I want to know at which pressure the volume per atom of Ti2AlBiO6 (P4/mmm) reaches 11.794 Å³, within 0.040 Å³. I answer this with MACE-MPA-0 calculations in MACE 0.3.16. The available runs cover 0, 2.5, 5, 7.5 and 10 GPa and nothing in between.

I start at 0 GPa and get 12.366 Å³.
With the value too high, I used what is known from physics: pressure lowers the volume per atom. That pointed me to 5 GPa, and the run gave 11.967 Å³.
By a linear estimate from the last two runs, the target lies near 7.2 GPa. I run the closest available setting, 7.5 GPa, and get 11.793 Å³.
This result meets the target within the tolerance, and three runs were enough.